The question here is simple: which biaxial strain in the (0001) plane gives Zr4Al3 (P6/mmm) a density of 5.22 g/cm³, to within 0.01 g/cm³? We answer it step by step with CHGNet 0.3.0 calculations in the chgnet package. Only the following settings are available for the runs: -2.4, -1.2, 0, +1.2 and +2.4 %.

Our first calculation is at 0 %. The result is 5.33 g/cm³. With the value currently too high, we can use the fact that stretching a crystal usually lowers its density. This points us to +2.4 %, which gives 5.22 g/cm³. That falls within the tolerance, and the search is complete.